The question addressed here is which share of Cu replaced by Ni brings the lattice parameter c of CoCu4 (C2/m) to 6.2333 Å, to within 0.0010 Å, and it is answered by a series of EAM calculations with LAMMPS. Within the present set of calculations, the setting can take only the values 0, 4.17, 8.33 and 12.5 %, and values in between are not accessible.

We begin at 4.17 %, where the calculation yields 6.2405 Å.

Since the value is too high and a single point cannot indicate which way to proceed, a second run at 8.33 % follows. It gives 6.2331 Å. The target of 6.2333 Å is thus met within the tolerance, which concludes the search.